For TaC (rock salt), the share of Ta replaced by W is sought at which the lattice parameter a equals 4.442 Å to within 0.005 Å. Each run uses PBEsol in the unnamed plane-wave code. The available settings are limited to 0, 25, 50, 75 and 100 %.

At 50 %, the first run yields 4.390 Å. This is too low, and one run does not show in which direction to go, so a second run is made at 100 %. It gives 4.346 Å. The wrong direction was taken. At 25 %, on the other side, the value is 4.415 Å. The target is not yet reached in this direction. At 0 %, further on, the value is 4.440 Å. The target value 4.442 Å is reached within the tolerance, which ends the search.